I searched 15 crystals of space group P-42_1m for a formation energy of −0.613 eV/atom, with a tolerance of 0.100 eV/atom, calculating one candidate at a time with r2SCAN in VASP. Here is the mean nearest-neighbour distance for each candidate, taken from earlier calculations:

| candidate | mean nearest-neighbour distance (Å) |
|---|---|
| Sr2MgGe2O7 | 1.90 |
| AgInTe2 | 2.88 |
| MgSb2O6 | 1.93 |
| Sr2CdSi2O7 | 1.82 |
| HfWO4 | 1.99 |
| GaAgTe2 | 2.81 |
| IrRuO4 | 1.95 |
| NaSn5 | 2.91 |
| Cu3Se2 | 2.44 |
| HfGeO4 | 1.93 |
| Li2GePbS4 | 2.42 |
| NaGe5 | 2.54 |
| Au3Se2 | 2.59 |
| GeSnO4 | 1.92 |
| HfVO4 | 1.95 |

In earlier results for crystals of space group P-42_1m, the ones with a larger mean nearest-neighbour distance mostly had a higher formation energy, which is what I used here.

First I calculated HfVO4 and got −3.215 eV/atom. That is too low. The next candidate has a larger mean nearest-neighbour distance. It is GaAgTe2, at 2.81 Å, and it gives −0.091 eV/atom. The straight line through the last two points hits the target around a mean nearest-neighbour distance of 2.67 Å. Au3Se2 is closest among the rest, with 2.59 Å, and gives 0.150 eV/atom. That result for Au3Se2 goes against the trend, so the mean nearest-neighbour distance alone doesn't decide it. I continued from this point. Since the value is too high, the next choice is Cu3Se2, whose mean nearest-neighbour distance is smaller at 2.44 Å. The result is −0.199 eV/atom. This is too high, so a crystal with a smaller mean nearest-neighbour distance is next: Li2GePbS4, with 2.42 Å. It gives −0.678 eV/atom. That matches −0.613 eV/atom, so this is the crystal I was after, found in five runs.